For a set of 14 crystals that contain iron, the task is to find one with a density of 8.0 g/cm³, within 0.3 g/cm³. Candidates are calculated one by one with SevenNet-l3i5 in SevenNet. Below, the table lists the mean atomic mass of each candidate, which is already known.

<table>
<tr><th>candidate</th><th>structure</th><th>mean atomic mass (u)</th></tr>
<tr><td>AlFe</td><td>CsCl type</td><td>41</td></tr>
<tr><td>FeCo3Si4</td><td>R3</td><td>43</td></tr>
<tr><td>TiFeSb4</td><td>I422</td><td>98</td></tr>
<tr><td>Fe2NiIr</td><td>P2/m</td><td>91</td></tr>
<tr><td>Y2AlFe2Sb</td><td>Amm2</td><td>73</td></tr>
<tr><td>TaFeGe2O6</td><td>Fm-3m</td><td>48</td></tr>
<tr><td>BaHfFe2O6</td><td>P4/mmm</td><td>52</td></tr>
<tr><td>FeCu3S4</td><td>P-43m</td><td>47</td></tr>
<tr><td>FeCoPt6</td><td>P4mm</td><td>161</td></tr>
<tr><td>FeBiI</td><td>Pmn2_1</td><td>131</td></tr>
<tr><td>Fe3Ni7PdPt</td><td>Pmmm</td><td>73</td></tr>
<tr><td>AlFeCoNi</td><td>P4mm</td><td>50</td></tr>
<tr><td>CdFePtPb</td><td>P4mm</td><td>143</td></tr>
<tr><td>Fe4Co</td><td>R-3m</td><td>56</td></tr>
</table>

The choice was guided by earlier results for crystals that contain iron, among which those with a higher mean atomic mass mostly also have a higher density.

The first calculation, for CdFePtPb, gives 13.0 g/cm³. This is too high, so a crystal with a lower mean atomic mass is next: Fe2NiIr, whose mean atomic mass is 91 u. It gives 12.5 g/cm³. The result is above the target, so we choose a crystal with a lower mean atomic mass, namely FeCo3Si4 (43 u). It gives 6.6 g/cm³. Because this is too low, we move to a higher mean atomic mass and calculate Fe4Co, whose mean atomic mass is 56 u. This gives 8.0 g/cm³. This crystal is therefore the one the search was looking for.